For MoSeS (P-3m1), the task is to tune the biaxial strain in the (0001) plane until the in-plane stress is 1.79 GPa to within 0.40 GPa. The calculations were done with r2SCAN+D3(BJ) in VASP 6.6.1. Runs are limited to -1.6, -0.8, +0.8 and +1.6 %, and no other settings are available.

I started at +1.6 % and got 3.90 GPa. The current value is too high, and more stretching needs more tensile stress. That makes +0.8 % the sensible next step. It gave 2.01 GPa. Good enough, as it's inside the tolerance, and the search ends there.